This page tracks a search through 10 films that contain indium for a surface energy of 0.44 J/m² within 0.01 J/m², with each candidate calculated separately in VASP 6.6.1 at the PBE level.

Below is the mean nearest-neighbour distance of every candidate as obtained in earlier calculations.

| candidate | crystal structure | film | mean nearest-neighbour distance (Å) |
|---|---|---|---|
| AlGa2In2P5(11-20) | R3m | 4.0 Å | 2.371 |
| InSbTe3(010) | Cc | 8.2 Å | 2.801 |
| ScInCdO4(11-20) | R3m | 3.5 Å | 2.067 |
| In4Ni(110) | Ccce | 5.6 Å | 2.622 |
| GaIn4Sb3As2(11-20) | R3m | 4.5 Å | 2.663 |
| AlInAs2(11-20) | R3m | 6.3 Å | 2.517 |
| Al2InSb3(010) | Imm2 | 20.2 Å | 2.717 |
| Ga2InSb2P(11-20) | P3m1 | 4.3 Å | 2.524 |
| AlGa2In2As5(11-20) | R3m | 8.4 Å | 2.524 |
| GaInSb2(11-20) | R3m | 9.1 Å | 2.731 |

Earlier results for films that contain indium show that those with a larger mean nearest-neighbour distance mostly have a lower surface energy, and this guides which candidate to try next.

1. The search begins with AlInAs2(11-20), at 0.57 J/m².
2. Because the result is too high, we choose GaIn4Sb3As2(11-20) next, whose mean nearest-neighbour distance of 2.663 Å is larger. Its value is 0.27 J/m².
3. Fitting a straight line through the two most recent results gives a mean nearest-neighbour distance of about 2.580 Å, and the nearest remaining candidate, In4Ni(110) at 2.622 Å, yields 0.44 J/m².

With this result the search is complete, as this crystal is the one we set out to find.